Search over biaxial strain in the (001) plane for a target volume per atom of Cu2ZnSnS4 (I-4)

Target: a volume per atom of 20.44 Å³ (within 0.01 Å³) for Cu2ZnSnS4 (I-4). The biaxial strain in the (001) plane is varied and each setting is calculated with CHGNet 0.3.0 in the chgnet package. Calculations are available only at -1, 0, +1 and +2 %.

The first run, at 0 %, gives 20.36 Å³.

So far the value is too low. It is known that stretching a crystal usually gives it more volume. Accordingly +2 % is tried next and yields 20.49 Å³.

Drawing a straight line through the last two runs puts the target near +1.2 %. The closest available setting is +1 %, which gives 20.44 Å³.

With this run the target of 20.44 Å³ is reached within the tolerance, after three runs in all.